## A target mean nearest-neighbour distance among crystals of four elements

Which of 10 crystals of four elements has a mean nearest-neighbour distance of 2.1878 Å, within 0.0200 Å? The mean nearest-neighbour distance is calculated with PET-OMat-S in UPET, one candidate at a time.

The mean atomic mass of each candidate is known in advance, as the table shows:

```
candidate    structure  mean atomic mass (u)
MnFe2Ni2Pt3       Cmmm                108.66
TiNiPtRu          P4mm                100.68
CoPd3Si2Ge2         Pm                 72.45
BaHfAl2O6       P4/mmm                 46.58
MgZnCd2S4          I-4                 55.34
Lu2YScO6            R3                 57.98
CoPt5Si5Ge          Pm                103.95
MgCdGe2P4          I-4                 50.73
La2TiNiO6       P4/mmm                 48.04
HfTi3Nb2N6      P4/mmm                 49.33
```

Earlier results for crystals of four elements show a pattern. Those with a higher mean atomic mass mostly have a larger mean nearest-neighbour distance. That helps steer the search.

The search opens with TiNiPtRu. Its mean nearest-neighbour distance is 2.5904 Å. This is above the target. A candidate with a lower mean atomic mass should help, and MgZnCd2S4 has one, at 55.34 u. Its result is 2.4322 Å. The result is too high. The next pick is La2TiNiO6, with a lower mean atomic mass of 48.04 u. It returns 2.0846 Å. A linear estimate from the last two results points to a mean atomic mass near 50.21 u. The closest remaining candidate is MgCdGe2P4, with 50.73 u. Its result is 2.4099 Å. That is too high, so the next candidate should have a lower mean atomic mass. The choice is HfTi3Nb2N6, whose mean atomic mass is 49.33 u. It gives 2.1360 Å. What the search needed was a crystal with a mean atomic mass between 49.33 u and 50.73 u. Both the results so far and the rule guiding the search point to that range. Among the candidates not yet tried, none lies inside it. HfTi3Nb2N6 came nearest, with 2.1360 Å.